**Target density of Ta2VC3 (I4/mmm): search over biaxial strain in the (001) plane**

For Ta2VC3 (I4/mmm), the biaxial strain in the (001) plane is to be found at which the density equals 11.41 g/cm³ to within 0.02 g/cm³. The question is answered by calculations with PET-OMat-S, using UPET 0.3.1. No settings other than -0.75, 0, +0.75 and +1.5 % were considered in the calculations.

The first run, at −0.75 %, gives 11.80 g/cm³. The next run used +0.75 %, which gave 11.55 g/cm³. This setting was chosen on the side indicated by physics, since stretching a crystal usually lowers its density and the preceding value was too high. By a linear estimate from the last two runs, the target lies at about +1.59 %. The run is made at the nearest available setting, +1.5 %, and gives 11.42 g/cm³. The deviation from the target is within the tolerance. The search was therefore closed.